We want the biaxial strain in the (100) plane at which Ga3InAs4 (Cm) has a density of 5.38 g/cm³, give or take 0.01 g/cm³, and find it with PET-OMat-S+D3(BJ) in UPET 0.3.1. The runs are restricted to -0.8, 0, +0.8 and +1.6 %. No other settings can be used.

A first calculation at 0 % yields 5.32 g/cm³. As stretching a crystal usually lowers its density, and the result so far is too low, −0.8 % is tried next. It yields 5.39 g/cm³.

The result lies within the tolerance, which ends the search after two runs. Between the runs, the value would be exactly 5.38 g/cm³ at about −0.686 %, by interpolation.